Which of these 13 crystals that contain gallium has a bulk modulus of 202.9 GPa, give or take 7.0 GPa? We go through them one by one, computing the bulk modulus with SevenNet-0 in SevenNet. Each candidate's volume per atom is already known from earlier calculations, and the table below lists them:

```
candidate     structure  volume per atom (Å³)
Ga2Se2S              Cm                  24.9
Al2Ga4As3P3          Cm                  22.2
Ga3AlN4           Pm-3m                   9.4
AlGaO3             Imma                   9.4
AlGa3Bi2As2          Cm                  28.2
GaIn4As5           Imm2                  28.4
GaIn4Sb3As2       I-4m2                  32.3
GaHO2              Pnma                   8.5
YAl4Ga4InN10         Pm                  10.0
Al2GaAg3Se6          C2                  25.5
Ga3BP4            P-43m                  18.1
Al3Ga2BAs6         P31m                  21.8
GaInSb2           F-43m                  33.3
```

We lean on earlier results for crystals that contain gallium here, which show that those with a larger volume per atom mostly have a lower bulk modulus.

Beginning with GaIn4As5, we get a bulk modulus of 43.4 GPa. We're below the target, so we pick YAl4Ga4InN10, whose volume per atom of 10.0 Å³ is smaller. That gives 198.5 GPa. With that result, close to 202.9 GPa, this crystal is the one the search was looking for.